Selecting crystals that contain niobium by density

Among 11 crystals that contain niobium, one with a density of 8.827 g/cm³ within 0.200 g/cm³ is sought. PET-OMat-S calculations in UPET 0.3.1 treat one candidate at a time. Known values of mean atomic mass for all candidates:

```
candidate              mean atomic mass (u)
HfNbV2O8 (P2)                          41.8
Ta2Nb3As5 (C2/m)                      101.5
Ta2NbV2C5 (Immm)                       61.7
TiTaNbN3 (Imm2)                        60.6
TaNbVC3 (P-6)                          60.1
NbCoMo (Ima2)                          82.6
TaNbCN (Cm)                            75.0
NbInPt (half-Heusler)                 134.3
Nb3V3GeSn (Pmm2)                       77.9
NbVC2 (P4/mmm)                         42.0
NbNiPt (Imm2)                         115.6
```

In earlier results for crystals that contain niobium, those whose mean atomic mass is higher mostly have a higher density. The selection follows this rule, restricted to crystals that contain niobium.

A first calculation for TiTaNbN3 yields 9.575 g/cm³.

Too high: the search moves to a lower mean atomic mass, choosing NbVC2 (42.0 u). The result is 6.719 g/cm³.

A linear estimate through the last two points gives a mean atomic mass of about 55.7 u, so TaNbVC3, at 60.1 u, is next. It yields 8.753 g/cm³.

This crystal is the one sought, and the search ends after three runs.